Finding the share of Be replaced by Mg that gives Be (hcp) a target volume per atom

Question: at which share of Be replaced by Mg does the volume per atom of Be (hcp) reach 18.1 Å³, within 0.7 Å³? Calculations with PBEsol in VASP answer it. Settings are limited to 0, 12.5, 50, 75 and 100 %.

The first run, at 100 %, gives 22.5 Å³. Because the first run already sits at the end of the available range and its result is too high, the search continues on the one remaining side with 50 %, which yields 14.6 Å³.

A straight line through the two latest runs hits the target at about 72 %. At 75 %, the nearest available setting, the result is 18.3 Å³. The target, 18.1 Å³, is reached within tolerance, so the search ends here after three runs.